The question is which of 11 crystals of space group P3m1 reaches an effective hole mass of 1.923 mₑ, with a tolerance of 0.060 mₑ. Candidates are calculated individually with r2SCAN in the unnamed code.

For each candidate, the band gap from earlier calculations is given below.

| candidate | band gap (eV) |
|---|---|
| MgZn5Se2S4 | 2.22 |
| Cd4Te2SeS | 0.58 |
| MgZn3Te2Se2 | 0.98 |
| YAlN2 | 2.40 |
| Al3GaIn2P6 | 1.55 |
| BaSr4Ta2Nb2O15 | 3.68 |
| LaScO3 | 3.97 |
| AlGaBN3 | 3.40 |
| YAl3In2N6 | 1.57 |
| MgGeAsN | 1.31 |
| Ga5InAs6 | 0.47 |

In earlier results for crystals of space group P3m1, the band gap and the effective hole mass mostly rise together: a larger band gap comes with a larger effective hole mass. This is used to select candidates.

For the first candidate, MgZn3Te2Se2, the effective hole mass comes out as 0.339 mₑ.

Since the value is below the target, a crystal with a larger band gap is chosen next. This is BaSr4Ta2Nb2O15 (3.68 eV), which gives 1.480 mₑ.

To bring the value up, LaScO3 is calculated next, with a larger band gap of 3.97 eV. It yields 1.960 mₑ.

The result matches the target of 1.923 mₑ within the tolerance, so this crystal is the one sought.